Calculations with PBEsol, run in Quantum ESPRESSO, are used here to find which of 10 crystals of four elements has an effective electron mass of 1.03 mₑ, within a tolerance of 0.02 mₑ, testing one candidate at a time. Before these calculations, each structure was relaxed with another method, r2SCAN.

Previous calculations have established the minimum direct gap of every candidate. These values are collected in the following table.

| candidate | minimum direct gap (eV) |
|---|---|
| MgSiSnO5 (Amm2) | 2.67 |
| Zn2CdHgS4 (Cm) | 0.73 |
| KSn2BiO6 (Fm-3m) | 1.24 |
| Sr2ZrHfO6 (P2_1/c) | 3.88 |
| CaTiSO2 (P4/mmm) | 1.25 |
| In2SiGeO7 (Cm) | 2.47 |
| BaTiSO2 (P4/mmm) | 0.84 |
| BaSn2PbO6 (P4/mmm) | 1.73 |
| SrCaC2O6 (Pmc2_1) | 4.83 |
| ScGaIn2N4 (Cm) | 1.49 |

Earlier results for crystals of four elements show that those with a larger minimum direct gap mostly have a larger effective electron mass as well. This trend guides the choice among the candidates.

First in line is In2SiGeO7, with a result of 0.30 mₑ.

The result is below the target. Turning to a crystal with a larger minimum direct gap, we pick SrCaC2O6 (4.83 eV) and get 1.04 mₑ.

SrCaC2O6 meets the target with 1.04 mₑ, after two runs.